Searching crystals that contain barium for a given formation energy

The search covers 12 crystals that contain barium, looking for a formation energy of -3.1155 eV/atom give or take 0.1000 eV/atom. Each candidate is calculated in turn, with PBE in Quantum ESPRESSO. From earlier calculations, the candidates have the following values of volume per atom.

| candidate | structure | volume per atom (Å³) |
|---|---|---|
| Ba2HfPbO6 | P4/mmm | 15.536 |
| Ba6Na2BiSbO12 | R-3 | 17.541 |
| BaSrHf2O6 | Cmmm | 14.548 |
| Ba2CaZr3O9 | Amm2 | 14.899 |
| Ba2HgGeO5 | Pmm2 | 17.740 |
| Ba2TaSnO6 | P4/mmm | 15.075 |
| BaSr3F8 | Pm-3m | 17.688 |
| Ba2CaTi3O9 | P4/mmm | 12.611 |
| BaGaCuP2 | I-4m2 | 20.721 |
| BaCd2Sb2 | P-3m1 | 33.437 |
| BaZr2SnO6 | I-42m | 14.631 |
| Ba6TeCN2 | P-6m2 | 31.366 |

For crystals that contain barium, earlier results link a larger volume per atom with a higher formation energy in most cases. That trend steers the choice of candidate. Starting with BaCd2Sb2, the result is -0.5564 eV/atom. Since the value is too high, Ba2HgGeO5 is chosen for its smaller volume per atom of 17.740 Å³. Its result is -1.6729 eV/atom. Above the target, so the search moves to a smaller volume per atom. Ba2CaTi3O9, with 12.611 Å³, gives -3.0857 eV/atom. This crystal is the one sought. The search is complete after three runs.